### Searching crystals of three elements for a target bulk modulus

We screened 9 crystals of three elements for a bulk modulus of 28.3 GPa, within 7.0 GPa, by calculating one candidate at a time with PET-OMAD-S in UPET. Values of the mean nearest-neighbour distance from earlier calculations were available for all candidates and are given below.

```
candidate,mean nearest-neighbour distance (Å)
Li6MgZn (P4/mmm),2.810
NbSiC2 (P3m1),1.964
VWSi4 (C2/m),2.557
PdPtSi (half-Heusler),2.450
TiSi3C4 (Amm2),1.906
LiAlGa (P6_3/mmc),2.664
LaMg4Si3 (P4/mmm),2.693
Cs3RbF4 (Pm-3m),2.939
Sc3In2N5 (Immm),2.243
```

For crystals of three elements, earlier results indicated that the bulk modulus was mostly lower when the mean nearest-neighbour distance was larger. The choice of candidates followed this trend.

The calculation for VWSi4, the first candidate, yielded 195.1 GPa.

As the result was too high, Cs3RbF4 followed, with a larger mean nearest-neighbour distance of 2.939 Å. It gave 24.3 GPa.

This crystal was therefore identified as the one sought, and the search ended after two runs.